For KF (zinc blende), the aim is to find the volume per atom at which the band gap becomes 5.81 eV, within 0.01 eV. This was done with r2SCAN, using VASP 6.6.1. Keep in mind that we can run it at 24.534, 25.293, 26.052 and 26.811 Å³, and at no other setting.

The first run, at 26.811 Å³, gave 5.60 eV. Next comes 26.052 Å³, with a result of 5.67 eV. The reason for this choice is that the first run, at an end of the available settings, gave a value that was too low, which leaves only one side open. A straight line through the last two runs reaches the target at about 24.53 Å³. The nearest setting available is 24.534 Å³, which gave 5.82 eV. That meets the target within the tolerance, so there was no need to go further. In all, the search used three runs.